# Search of crystals of space group R-3 for a crystal of given mean nearest-neighbour distance

Question: which of 10 crystals of space group R-3 reaches a mean nearest-neighbour distance of 2.06 Å, within 0.02 Å? I compute candidates one by one using LAK in VASP. The table shows the mean atomic mass, which is known for all candidates.

```
candidate  mean atomic mass (u)
La2ZnSiO6                    47
Ag2WSnO6                     61
AlInB2O6                     26
SrSnB2O6                     32
BaSnB2O6                     37
TaSn2BiO6                    72
Na2PdO6                      28
CdTiO3                       42
MgSnB2O6                     26
CaSnB2O6                     28
```

Guide for the choice: in earlier results for crystals of space group R-3, crystals with a higher mean atomic mass have mostly had a larger mean nearest-neighbour distance.

1. Starting with La2ZnSiO6, I obtain 1.97 Å.
2. That is too low, so I turn to a crystal with a higher mean atomic mass: Ag2WSnO6, at 61 u. It gives 2.05 Å.

That puts it within the tolerance of the target, so this is the crystal sought, found after two runs.